At what biaxial strain in the (10-10) plane does the mean nearest-neighbour distance of SiC (P3m1) reach 1.8769 Å, to within 0.0030 Å? We answer this with calculations using Vashishta in LAMMPS. Calculations can only be run at the following settings: -3, -1.5, 0, +1.5 and +3 %.

At 0 %, the first calculation gives 1.8843 Å. The value so far is too high. Since stretching a crystal usually moves its atoms apart, the next setting should be −1.5 %, which gives 1.8679 Å. No available setting meets the target. The results for the neighbouring settings −1.5 % and 0 % bracket 1.8769 Å, yet both lie outside the tolerance. The best we can do is 0 %, which gives 1.8843 Å, and linear interpolation puts the target at roughly −0.7 %.